At which thickness of a film with (110) faces the minimum direct gap of GaN (zinc blende) reaches 1.70 eV, within 0.01 eV, is determined below by a series of PBE calculations in GPAW. Geometries were taken from a prior relaxation with PBEsol. The available runs are restricted to the settings 4.9, 8.1, 11.3 and 14.6 Å.

The first run, at 14.6 Å, gives 1.68 eV. Because the initial run was made at the extreme setting and its value was too low, the search could continue in one direction only. At 8.1 Å the value is 1.76 eV.

The results at 8.1 Å and 14.6 Å enclose the target. A run at the intermediate setting 11.3 Å gives 1.70 eV. This lies within the tolerance, and the search is complete after three runs.

The runs described above are listed below in the order in which they were performed.

<table>
<tr><th>thickness (Å)</th><th>minimum direct gap (eV)</th></tr>
<tr><td>14.6</td><td>1.68</td></tr>
<tr><td>8.1</td><td>1.76</td></tr>
<tr><td>11.3</td><td>1.70</td></tr>
</table>